Which of 13 films with (11-20) faces has a surface energy of 0.6 J/m², within 0.1 J/m²? The surface energy is calculated for one candidate at a time with PBE in the unnamed plane-wave code.

Values of the mean nearest-neighbour distance are already available for all candidates from earlier calculations and are summarized in the following table.

```
candidate,crystal structure,film,mean nearest-neighbour distance (Å)
Mg4Te3Se(11-20),P3m1,4.5 Å,2.6621
NbMo2CN2(11-20),P3m1,4.4 Å,2.0716
La2AlFeO6(11-20),R-3,11.1 Å,2.0019
CsKPtBr3Cl3(11-20),R3m,3.7 Å,2.6175
TaN(11-20),WC type,7.4 Å,2.1503
LaI(11-20),NiAs type,9.9 Å,3.2614
Nb2CN(11-20),R-3m,7.9 Å,2.1111
AlN(11-20),P6_3/mmc,5.0 Å,1.8845
GaInSb2(11-20),R3m,11.4 Å,2.7268
KYS2(11-20),R-3m,10.1 Å,2.7946
Nb4PC2S(11-20),P-6m2,8.3 Å,2.2452
ZnS(11-20),wurtzite,7.7 Å,2.2905
Ni2Pd(11-20),P-3m1,4.0 Å,2.4152
```

The choice of the next candidate follows a tendency seen in earlier results for films with (11-20) faces, where a larger mean nearest-neighbour distance mostly goes with a lower surface energy. The search begins with AlN(11-20). Its surface energy is 2.0 J/m². Since the result is too high, the next candidate should have a larger mean nearest-neighbour distance. We choose Ni2Pd(11-20), with 2.4152 Å, and obtain 1.8 J/m². Because this is too high, the search moves to KYS2(11-20), a crystal with a larger mean nearest-neighbour distance of 2.7946 Å. Its result is 0.7 J/m². No further crystals need to be examined, since this one meets the target within the tolerance.